Calculations with SevenNet-l3i5 in SevenNet 0.13.0 are used to search 11 nickel-doped crystals that contain oxygen for one with a change in volume per atom of 0.291 %, within 0.070 %. Only one candidate is calculated at a time. For each candidate, the distance to the site's neighbours has been calculated previously. These values are collected in the table.

| candidate | crystal structure | defect | mean distance to neighbours (Å) |
|---|---|---|---|
| MgZn3O4 | P-4m2 | Ni-doped, cell of 32 atoms | 1.991 |
| Ga4CdO7 | C2/c | Ni-doped, cell of 24 atoms | 1.861 |
| Zn2CdO3 | Cmc2_1 | Ni-doped, cell of 24 atoms | 2.028 |
| MgZn2O3 | P6_3mc | Ni-doped, cell of 36 atoms | 2.010 |
| SrTiO3 | I4/mcm | Ni-doped, cell of 40 atoms | 1.911 |
| BaCu2O2 | I4_1/amd | Ni-doped, cell of 30 atoms | 1.815 |
| LaCuO2 | R-3m | Ni-doped, cell of 32 atoms | 1.786 |
| ZnAl2O4 | spinel | Ni-doped, cell of 56 atoms | 2.030 |
| Li2O | Pnma | Ni-doped, cell of 48 atoms | 2.029 |
| Li2ZrTeO6 | R3 | Ni-doped, cell of 40 atoms | 2.075 |
| Ga2O3 | C2/m | Ni-doped, cell of 30 atoms | 1.862 |

For nickel-doped crystals that contain oxygen, earlier results indicate that the change in volume per atom is mostly larger where the distance to the site's neighbours is larger. This trend is used in choosing the next candidate.

Ni-doped Li2O is calculated first. The result is 2.254 %. As the result is too high, Ni-doped BaCu2O2 is taken next, its distance to the site's neighbours of 1.815 Å being smaller. The calculation gives -0.606 %. If the last two results are joined by a straight line, the target corresponds to a distance to the site's neighbours of roughly 1.882 Å. Among those not yet calculated, Ni-doped Ga2O3 (1.862 Å) is nearest, and the result is 0.272 %. This crystal meets the target within the tolerance, and no further candidates are examined after three runs.